The task is to find which of 13 crystals of the CsCl type has a density of 6.894 g/cm³, within 0.300 g/cm³. We calculate the density one candidate at a time with r2SCAN in the unnamed plane-wave code. The following table gives the mean atomic mass of every candidate.

| candidate | mean atomic mass (u) |
|---|---|
| ZrMo | 93.59 |
| TiAl | 37.42 |
| OsSi | 109.16 |
| InMo | 105.38 |
| LaHg | 169.75 |
| TiMo | 71.91 |
| NiSi | 43.39 |
| TaAl | 103.97 |
| DyAl | 94.74 |
| FePd | 81.13 |
| BaZn | 101.36 |
| TaNb | 136.93 |
| TiFe | 51.86 |

Within crystals of the CsCl type, a higher mean atomic mass mostly means a higher density, as earlier results show. This trend steers the selection. The search begins with LaHg. Its density comes out at 9.494 g/cm³. Too high. The next choice is TaNb, with a lower mean atomic mass of 136.93 u, and it returns 12.610 g/cm³. The value for TaNb goes the wrong way despite its mean atomic mass. The rule of thumb has limits, and the search carries on. To bring the value down, we pick a crystal with a lower mean atomic mass, TiMo at 71.91 u. It gives 7.618 g/cm³. A linear estimate places the target at about 62.48 u in mean atomic mass, so we run TiFe, whose mean atomic mass of 51.86 u is nearest. The result is 6.793 g/cm³. That value meets the target, which identifies this crystal and ends the search.